Among 11 crystals that contain bromine, one with a density of 3.969 g/cm³, within 0.100 g/cm³, is sought. The density is calculated for one candidate after another with PBEsol in the unnamed plane-wave code. For every candidate, the mean atomic mass is already available, as listed below.

\begin{tabular}{lrr}
\hline
candidate & structure & mean atomic mass (u) \\
\hline
RbBr & Cm & 82.7 \\
RuBr3 & P6\_3/mcm & 85.2 \\
CsGeBr3 & cubic perovskite & 89.1 \\
MnBr3 & ReO3 type & 73.7 \\
KBr & zinc blende & 59.5 \\
BiTeBr & P3m1 & 138.8 \\
Li2MnBr4 & Cmmm & 55.5 \\
CsPb2Br5 & I4/mcm & 118.4 \\
Cs2AgBiBr6 & Fm-3m & 106.2 \\
Cs2IBr & R-3m & 118.2 \\
KMnBr3 & cubic perovskite & 66.7 \\
\hline
\end{tabular}

The choice is guided by earlier results for crystals that contain bromine, in which those with a higher mean atomic mass mostly have a higher density. The search starts with CsPb2Br5, giving 5.874 g/cm³. Too high a value is obtained, so the search moves to a lower mean atomic mass. For RbBr, with 82.7 u, the result is 3.909 g/cm³. This crystal is therefore the one sought, and the search is ended.